At what share of Te replaced by S does the density of KLiTe (P4/nmm) come to 2.46 g/cm³, within 0.06 g/cm³? This is settled by calculations with UPET 0.3.1 using PET-OMAD-S. Because runs can be performed only at 0, 25, 50, 75 and 100 %, the discussion that follows is confined to these settings.

At 0 %, the initial calculation yields 3.31 g/cm³. A value that is too high at the very end of the range leaves only the settings on one side to be tried, and the search accordingly moved to 25 %, where the result was 3.04 g/cm³. The last two results, joined by a straight line, point to a setting of about 79 %. The nearest one, 75 %, gives 2.44 g/cm³. The result is therefore close enough to the target, and the search concluded after three runs.